Goal: a volume per atom of 29.9 Å³ for Al2CuAgTe4 (P1), within 0.1 Å³, by tuning the biaxial strain in the (001) plane. Calculations: r2SCAN in VASP 6.6.1. I can only run the calculations at 0, +1, +2 and +3 %.

The first run, at 0 %, gives 29.2 Å³. The current value is too low, and stretching a crystal usually gives it more volume. That points me to +2 %, which came out at 29.9 Å³. Good enough: the result is within tolerance, and I made two runs in total.